The aim is to identify the biaxial strain in the (0001) plane for which the band gap of AlGa3InP5 (R3m) equals 1.37 eV to within 0.01 eV. This is addressed by calculations with the unnamed code at the r2SCAN level. Runs can be carried out at 0, +0.75, +1.5 and +2.25 % and at no other settings.

A first run at 0 % gives 1.61 eV. A value that was too high was obtained at the extreme setting used first, so that only one side of the range was left to be searched. The calculation with +1.5 % gave 1.45 eV. Assuming a linear dependence between the last two points, the target would be reached at about +2.25 %. At +2.25 %, the nearest setting available, 1.37 eV is obtained. With 1.37 eV at +2.25 %, the target is met. In total, three runs were required.